There are 9 crystals of space group P4_2nm that contain fluorine to choose from, and the target is a lattice parameter c of 9.898 Å, within 0.030 Å. Each candidate gets its own PBE+U calculation in VASP. The mean atomic mass of every candidate is already known and is listed below.

\begin{tabular}{lr}
\hline
candidate & mean atomic mass (u) \\
\hline
NaMnAgF6 & 33.3 \\
MnCoHgF6 & 47.6 \\
ZnCoNiF6 & 33.0 \\
LiMnRhF6 & 31.0 \\
CoNiF6 & 29.0 \\
NaMnRhF6 & 32.8 \\
MnCuAgF6 & 37.8 \\
NaCoPtF6 & 43.4 \\
CoCuAgF6 & 38.3 \\
\hline
\end{tabular}

Earlier results for crystals of space group P4_2nm that contain fluorine show that those with a higher mean atomic mass mostly have a larger lattice parameter c as well, which helps guide the choice.

The search starts with LiMnRhF6, which gives 9.570 Å. To bring the value up, a crystal with a higher mean atomic mass is chosen: NaMnAgF6, at 33.3 u. It gives 10.158 Å. The last two points suggest, along a straight line, a mean atomic mass near 32.3 u. Among those left, NaMnRhF6 is closest at 32.8 u, and its result is 9.902 Å. That matches the target of 9.898 Å, so this crystal is the one sought.